**Matching a required effective electron mass within crystals that contain hafnium**

Among 9 crystals that contain hafnium, a crystal with an effective electron mass of 0.388 mₑ (tolerance 0.040 mₑ) is sought. Candidates are calculated one after the other with PBE using CP2K. The geometries used here had been relaxed with PBEsol. The band gap of each candidate is known from earlier calculations and is listed in the following table.

| candidate | band gap (eV) |
|---|---|
| BaSrHfTiO6 (Pmmm) | 2.412 |
| ZrHf3O8 (I-42m) | 4.539 |
| SrSc2HfO6 (Imm2) | 3.891 |
| HfSnO3 (Pnma) | 2.377 |
| HfSnPb2O6 (Fm-3m) | 2.558 |
| HfSi2Ge4SnO16 (C2/m) | 2.033 |
| Hf5GeN8 (F-43m) | 0.838 |
| HfTiSi2O8 (I-4m2) | 2.582 |
| HfSi2GeO8 (I-4m2) | 1.490 |

In earlier results for crystals that contain hafnium, the band gap and the effective electron mass mostly rise together: a larger band gap is accompanied by a larger effective electron mass. The choice of candidates follows this trend. A first calculation is made for BaSrHfTiO6, giving 0.657 mₑ. Since the result is too high, a smaller band gap is required. The candidate HfSi2Ge4SnO16 (2.033 eV) gives 0.298 mₑ. By a straight line through the last two points, the target lies near a band gap of 2.128 eV. HfSnO3, with 2.377 eV, comes closest and gives 0.387 mₑ. The search is ended here, since this crystal is the one sought. It was found after three runs.